**Screening of crystals that contain aluminium by band gap**

Task: among 11 crystals that contain aluminium, find one with a band gap of 4.544 eV ± 0.200 eV. Candidates are calculated one by one with BLYP in Quantum ESPRESSO. Relaxation of the structures had been done with r2SCAN in advance. For every candidate the mean atomic mass is known beforehand. It is given below.

| candidate | mean atomic mass (u) |
|---|---|
| Sc2AlInO6 (R3) | 32.77 |
| InAlN2 (R3m) | 42.45 |
| Ta3Al3C5 (P6_3/mmc) | 62.17 |
| BaNbAl2O6 (I-42m) | 38.02 |
| GaAlN2 (I-42d) | 31.18 |
| Al2Ga2SbAs3 (Pm) | 67.49 |
| AlGa2Ag3O6 (C2/m) | 48.84 |
| Hf3Al3C5 (P6_3/mmc) | 61.50 |
| Li2AlGaO4 (Pc) | 21.82 |
| AlInCu2O4 (P2/m) | 41.61 |
| InAlN2 (I-42d) | 42.45 |

Earlier results for crystals that contain aluminium show that those with a higher mean atomic mass mostly have a smaller band gap. This trend, which holds for crystals that contain aluminium, was used to guide the choice.

For GaAlN2, taken first, the band gap is found to be 3.058 eV. To raise the value, Li2AlGaO4 is calculated (mean atomic mass 21.82 u, lower): 4.418 eV. The crystal sought is therefore this one. No further candidates were examined.